The biaxial strain in the (0001) plane is sought at which the volume per atom of RbBrO3 (R3m) comes to 17.632 Å³, to within 0.020 Å³. Runs use PET-OMAD-S with UPET. Calculations are available only at -1, -0.5, 0, +0.5 and +1 %.

First run: 0 %, giving 17.781 Å³.
The last result is too high. As stretching a crystal usually gives it more volume, the next candidate is -1 %, whose run gives 17.630 Å³.
The result meets the target of 17.632 Å³ within the tolerance. The search is complete.
By interpolation between runs, 17.632 Å³ corresponds to roughly -0.987 %.